**Search over pressure for a target mean nearest-neighbour distance in NbAlO4 (P-4m2)**

At which pressure does the mean nearest-neighbour distance of NbAlO4 (P-4m2) come to 1.9057 Å, within 0.0006 Å? Calculations with optB88-vdW in VASP 6.6.1 are used to answer this. Runs are possible at 0, 2, 4, 6 and 8 GPa only, so the answer has to be one of these settings.

A first run is made at 0 GPa and gives 1.9085 Å. So far the result is too high, and because pressure usually brings the atoms closer together, the search moves to 4 GPa. There the calculation gives 1.9029 Å. From a linear estimate through the last two runs, the target lies near 2.0 GPa, so the next run is at 2 GPa, the closest setting available. It gives 1.9057 Å. With this value inside the tolerance, the search stops after three runs.

The table that follows gives every run in the sequence in which it was carried out.

```
pressure (GPa)  mean nearest-neighbour distance (Å)
0                                            1.9085
4                                            1.9029
2                                            1.9057
```